Biaxial strain in the (10-10) plane needed for Al3In2P5 (R3m) to reach a target in-plane stress

Calculations with PBEsol in VASP were run to find the biaxial strain in the (10-10) plane that brought the in-plane stress of Al3In2P5 (R3m) to 2.269 GPa within 0.200 GPa. Runs were possible only at -1.5, -0.75, +0.75 and +1.5 %.

Run one was done at −1.5 % and gave −2.282 GPa.

Because more stretching needs more tensile stress, and because the value so far was too low, the search continued with −0.75 %. This run gave −1.128 GPa.

A straight-line estimate through the last two results gave roughly +1.46 %. Rounded to the nearest available setting, +1.5 %, this yielded 2.158 GPa.

The result met the target of 2.269 GPa within the tolerance, so no further runs were made.